At which strain along [010] under uniaxial stress does the volume per atom of FeCo (C2/m) come to 11.632 Å³, within 0.010 Å³? We answer this with PBE runs in VASP. The setup allows runs at 0, +1.5, +3 and +4.5 % and at no other settings.

Starting point 0 %. Result: 11.386 Å³. The value so far is too low. Since stretching a crystal usually gives it more volume, the next run moves to +1.5 %, which gives 11.461 Å³. The linear estimate from the last two runs points to +4.9 %. We run at +4.5 %, the closest setting we have, and get 11.632 Å³. This meets the target of 11.632 Å³, so no further runs are needed.